We set out to find which of 10 crystals of two elements has a density of 6.4 g/cm³, within 0.1 g/cm³, calculating the density with PBE in VASP 6.6.1 for one candidate at a time.

We started from the known mean atomic mass of all candidates, given in the table below.

| candidate | mean atomic mass (u) |
|---|---|
| BAs5 (P-62m) | 64 |
| CaF (CsCl type) | 30 |
| Al4Pt (F-43m) | 61 |
| Y2P (R-3m) | 70 |
| TaAl (zinc blende) | 104 |
| TaSi3 (I4/mmm) | 66 |
| YbBe5 (F-43m) | 36 |
| Ti2H (Cmmm) | 32 |
| CdP (Cmcm) | 72 |
| Cu2Re (P4/nmm) | 104 |

For crystals of two elements, previous results indicate that the density tends to be higher where the mean atomic mass is higher, and the choice of the next candidate followed this trend.

The first candidate was Al4Pt, whose density came out as 5.3 g/cm³. The result was too low. We therefore chose a candidate with a higher mean atomic mass, CdP with 72 u, and obtained 5.6 g/cm³. As that fell short of the target, TaAl followed, a crystal with a higher mean atomic mass (104 u), and it gave 6.4 g/cm³. This is the crystal that was sought, so the search ended here after three runs.